This report tracks a search for the biaxial strain in the (100) plane that brings the mean nearest-neighbour distance of WMoS4 (Cm) to 2.4106 Å within 0.0010 Å, using GFN1-xTB in tblite. Runs are possible only at -3.6, -2.4, -1.2 and 0 %.

Run 1 at -1.2 % gives 2.4178 Å.

It is known that stretching a crystal usually moves its atoms apart. With the value too high, the next setting is -2.4 %, and it gives 2.4106 Å.

That lies within tolerance of the target of 2.4106 Å. The search ends after two runs.